Selection of a crystal with a required volume per atom from crystals of space group I4/mmm that contain silicon

Which of 9 crystals of space group I4/mmm that contain silicon has a volume per atom of 13.504 Å³, to within 0.200 Å³? Candidates are calculated one after another with PBE in the unnamed plane-wave code. The mean atomic mass of each candidate is already known and is listed below.

| candidate | mean atomic mass (u) |
|---|---|
| Mo3Si4 | 57.2 |
| ZrSi2O6 | 27.0 |
| TaSi2 | 79.0 |
| Ti2WSi4 | 56.0 |
| NiSi2 | 38.3 |
| Si2BiTe2 | 104.1 |
| Si3B | 23.8 |
| SiC5 | 14.7 |
| Si3C2 | 21.7 |

The search is guided by earlier results for crystals of space group I4/mmm that contain silicon: in these, a higher mean atomic mass is mostly accompanied by a larger volume per atom.

1. ZrSi2O6 is taken as the starting candidate, and its volume per atom is found to be 9.167 Å³.
2. Too low. The search turns to NiSi2, whose mean atomic mass of 38.3 u is higher, and finds 13.466 Å³.

The result is within the tolerance, and the search ends with this crystal.